**Screening films that contain zinc by surface energy**

This search asks which of 14 films that contain zinc has a surface energy of 1.6 J/m², within 0.1 J/m². We calculate the surface energy with r2SCAN in the unnamed plane-wave code, one candidate at a time. Earlier calculations supply these values of the mean nearest-neighbour distance for the candidates:

\begin{tabular}{lrrr}
\hline
candidate & crystal structure & film & mean nearest-neighbour distance (Å) \\
\hline
MgZn3Cd2O6(10-10) & P31m & 15.3 Å & 1.973 \\
ZnHg4S5(11-20) & R3m & 8.3 Å & 2.428 \\
CaZnO2(11-20) & R-3m & 4.8 Å & 2.115 \\
ZnHg2TeS2(100) & Imm2 & 8.6 Å & 2.409 \\
MgZn4O5(100) & C2/m & 8.7 Å & 1.976 \\
ZnNiSe2(11-20) & R-3m & 5.4 Å & 2.433 \\
Ba2ZnAsN(010) & P2\_1/m & 6.2 Å & 2.236 \\
ZnCdO2(010) & Pmn2\_1 & 18.3 Å & 1.992 \\
MgZn4S5(100) & Imm2 & 7.6 Å & 2.288 \\
Zn2CdTe3(100) & I-4m2 & 6.6 Å & 2.649 \\
MgZn2Te3(100) & Imm2 & 10.9 Å & 2.638 \\
Zn2CdHg2Te5(010) & Imm2 & 8.9 Å & 2.696 \\
Zn2GaNO2(100) & Cmc2\_1 & 4.8 Å & 1.897 \\
ZnAlInO4(11-20) & R3m & 4.9 Å & 1.885 \\
\hline
\end{tabular}

In earlier results, films that contain zinc whose mean nearest-neighbour distance is larger mostly show a surface energy that is lower. The choice of candidates relies on this.

For Zn2CdTe3(100), the first candidate, the calculation yields 0.3 J/m². That is too low, so the next candidate has a smaller mean nearest-neighbour distance: CaZnO2(11-20), at 2.115 Å. It gives 1.6 J/m². The result falls within the tolerance of the target, so this crystal is the one sought, found after two runs.